Here is the search for a shear modulus of 131.67 GPa, within 4.00 GPa, among 14 crystals of space group P4/mbm. Each candidate was calculated in turn with PET-OMat-S in UPET.

The table below collects the volume per atom of the candidates from earlier calculations.

| candidate | volume per atom (Å³) |
|---|---|
| Lu2AgGe2 | 20.7 |
| KScI2N2 | 31.5 |
| Li3Ge2 | 17.0 |
| CaY2Ge2 | 24.9 |
| Zr2TaSi2 | 17.7 |
| Sc2Al2Sn | 20.8 |
| MnFeB | 8.9 |
| Ti2PdSi2 | 14.9 |
| Y2AgGe2 | 21.9 |
| Sc2Pd2Pb | 19.9 |
| Lu2Pd2Si | 19.6 |
| TiTa2Si2 | 15.6 |
| Ti2IrSi2 | 14.8 |
| Ti2PtSi2 | 14.9 |

To choose, I relied on what earlier results show for crystals of space group P4/mbm: where the volume per atom is larger, the shear modulus is mostly lower.

First up was Y2AgGe2, with a result of 45.99 GPa.

The value was below the target. Going to a smaller volume per atom meant MnFeB, at 8.9 Å³, which gave 129.28 GPa.

Since this is within the tolerance, this crystal is the answer, found after two runs.